How the minimum direct gap of Cs3BrCl2 (P-6m2) depends on strain along [0001] under uniaxial stress

The target is a minimum direct gap of 6.83 eV for Cs3BrCl2 (P-6m2), within 0.01 eV. I varied the strain along [0001] under uniaxial stress and calculated each setting with G0W0@PBE in ABINIT 10.8.3. The geometries come from an earlier relaxation with PBEsol. That is not the method behind the values here. Any run would have to use one of -0.8, 0, +0.8 and +1.6 %.

Starting at -0.8 %, I got 6.93 eV. My first run sat at the very end of the available settings. Its value came out too high. So the search can only move in one direction. I ran +0.8 % next. The result is 6.87 eV. From the last two runs, a linear estimate gives about +1.87 %. The closest available choice is +1.6 %. The result there is 6.83 eV. That is within the tolerance, so the search stops here.